Search over share of Cd replaced by Hg for the volume per atom of CdCN2 (R-3m)

Calculations with r2SCAN in VASP 6.6.1 determine the share of Cd replaced by Hg at which the volume per atom of CdCN2 (R-3m) comes to 14.2 Å³, within 0.1 Å³. Runs are available only at 0, 33.3, 66.7 and 100 %.

Starting at 0 % gives a value of 13.3 Å³. The starting setting lay at the limit of the range, and its value was below the target. All remaining candidates lay on one side of it. 33.3 % was tried next and gave 13.6 Å³. A straight line through the last two runs reaches the target at about 100 %. The nearest available setting, 100 %, gives 14.2 Å³. The target of 14.2 Å³ is met within the tolerance, and the search is complete.

The runs described above are collected below in chronological order.

```
share replaced (%)  volume per atom (Å³)
0                                   13.3
33.3                                13.6
100                                 14.2
```